### Finding the biaxial strain in the (11-20) plane that sets the density of MgHf2ZnO6 (R3)

This search looks for the biaxial strain in the (11-20) plane at which the density of MgHf2ZnO6 (R3) comes to 7.87 g/cm³, within 0.01 g/cm³. Each run uses PET-OMat-S+D3(BJ) in UPET. Only the values -0.5, 0, +0.5 and +1 % can be sampled in the calculations.

At +0.5 %, the first run gives 7.78 g/cm³. The value is too low at this point. We moved to 0 %, since stretching a crystal usually lowers its density. The new value is 7.83 g/cm³.

The last two runs, joined by a straight line, point to about -0.40 %. At -0.5 %, the nearest available setting, the result is 7.87 g/cm³. The result is within the tolerance, so the search stops. In total we made three runs.